We seek the thickness of a film with (110) faces at which ZnTe (zinc blende) has a mean nearest-neighbour distance of 2.6101 Å. A deviation of 0.0030 Å is accepted. The mean nearest-neighbour distance is calculated with r2SCAN, using VASP 6.6.1. Calculations are available only at the following settings: 4.4, 8.7, 13.1 and 17.5 Å.

At 17.5 Å, the starting point, the value is 2.6191 Å. The value from the first run is too high. That run used the outermost setting, so nothing lies further in that direction. We therefore turn to 13.1 Å, and obtain 2.6094 Å. That value falls within the tolerance, and the search stops here.